## Biaxial strain in the (0001) plane needed to reach a target band gap in Si3Ge3N8 (P-6)

We look for the biaxial strain in the (0001) plane at which the band gap of Si3Ge3N8 (P-6) equals 4.2 eV, allowing a tolerance of 0.1 eV. The answer comes from calculations with PBE0@PBE in GPAW 26.7.0. The crystal structures were relaxed beforehand with PBE, a different method from the one used for the values here. For this question, results exist at 0, +1.2, +2.4 and +3.6 % only.

The first run, at +1.2 %, gives 4.9 eV. Since the result is too high and a single run gives no direction, the next calculation is at +3.6 %. The result is 4.2 eV. This is within the tolerance, so the search ends here.